Biaxial strain in the (001) plane needed for a given mean nearest-neighbour distance in Cd5HgSe3S3 (Cm)

At which biaxial strain in the (001) plane does Cd5HgSe3S3 (Cm) reach a mean nearest-neighbour distance of 2.576 Å, within 0.001 Å? Runs with Stillinger-Weber in LAMMPS answer this. We can compute at 0, +1, +2 and +3 %, and at no setting in between.

First run at 0 % gives 2.553 Å.

Current result: too low. Because stretching a crystal usually moves its atoms apart, +2 % is the setting to try next. The run gives 2.569 Å.

The last two runs put the target at about +2.9 % on a straight line. The closest setting, +3 %, gives 2.576 Å.

Close enough to the target of 2.576 Å. Search finished.

The table below lists every run from this entry in order of execution.

| strain (%) | mean nearest-neighbour distance (Å) |
|---|---|
| 0 | 2.553 |
| 2 | 2.569 |
| 3 | 2.576 |